Out of 9 crystals of space group R3, one with a volume per atom of 12.476 Å³ is wanted, within 0.400 Å³. The volume per atom of each candidate is calculated separately, with MACE-MPA-0 in MACE 0.3.16. Below is a table of the candidates and their known mean atomic mass.

| candidate | mean atomic mass (u) |
|---|---|
| VCr2AlO6 | 27.8 |
| Ga2InAs3 | 79.8 |
| Ca2TiGeO6 | 29.7 |
| Mn3FeSi4 | 41.6 |
| ScAl2GaS6 | 36.1 |
| NaLiZrMoO6 | 31.3 |
| Zn5CdO6 | 44.6 |
| AlB5N6 | 13.8 |
| TiAlGa2O6 | 31.0 |

The selection is guided by a trend seen in earlier results for crystals of space group R3: a higher mean atomic mass mostly comes with a larger volume per atom. Starting with ScAl2GaS6, the calculated volume per atom is 18.724 Å³. The result is above the target. We therefore move to a crystal with a lower mean atomic mass, namely VCr2AlO6 (27.8 u), which gives 10.003 Å³. A straight line through the last two results puts the target at a mean atomic mass of about 30.2 u. Of the candidates left, Ca2TiGeO6 comes nearest, at 29.7 u, and it gives 12.235 Å³. This is the crystal the search was looking for.